Which of 10 films that contain germanium has a surface energy of 0.390 J/m², within 0.070 J/m²? Candidates are run in turn with LDA in CP2K 2026.2. Table of mean nearest-neighbour distances for all candidates, taken from earlier calculations:

| candidate | crystal structure | film | mean nearest-neighbour distance (Å) |
|---|---|---|---|
| Ni2SiGe(010) | P2_1/m | 5.0 Å | 2.24 |
| ZrTiSi2Ge2(110) | F222 | 6.5 Å | 2.50 |
| ZrGeSb(101) | P4/nmm | 3.5 Å | 2.64 |
| SiGePbC(11-20) | P3m1 | 5.7 Å | 2.04 |
| HgGeSb2(11-20) | R3m | 9.0 Å | 2.63 |
| Ge2SnN4(010) | P2_1/m | 8.0 Å | 1.81 |
| GeO2(001) | rutile | 4.3 Å | 1.76 |
| NiGe(11-20) | R-3m | 8.4 Å | 2.35 |
| Ge2TeS(010) | Cm | 8.0 Å | 2.51 |
| Si3Ge2C(11-20) | P3m1 | 7.2 Å | 2.11 |

Guiding rule, from earlier results for films that contain germanium: the mean nearest-neighbour distance and the surface energy mostly move in opposite directions, so a larger mean nearest-neighbour distance points to a lower surface energy.

Starting with Si3Ge2C(11-20), the calculated surface energy is 0.885 J/m². The result is too high. NiGe(11-20), with a larger mean nearest-neighbour distance (2.35 Å), follows and gives 1.022 J/m². Against the rule of thumb, the result for NiGe(11-20) increased the distance to the target. Mean nearest-neighbour distance does not account for everything, so further candidates are calculated. Since the result is above target, HgGeSb2(11-20) is chosen for its larger mean nearest-neighbour distance of 2.63 Å. It gives 0.399 J/m². This is the crystal that was looked for, and the search ends.